The share of Sr replaced by Ca giving Sr2LiPt (Cm) a lattice parameter a of 7.62 Å (within 0.02 Å) is sought. Each run uses HSE06 in the unnamed plane-wave code. Runs are available only at 0, 33.3, 50, 83.3 and 100 %.

At 50 %: 7.52 Å. Low by more than the tolerance. Second point at 100 %: 7.38 Å.

Estimate by straight line: 14 %. Next run at 0 %: 7.66 Å. Target lies between the results at 0 % and 50 %. Next run at 33.3 %: 7.56 Å. Result: no setting qualifies. Closest is 0 % with 7.66 Å. The target of 7.62 Å lies between the values for 0 % and 33.3 %, two neighbouring settings, and interpolating linearly between them places it at about 13 %.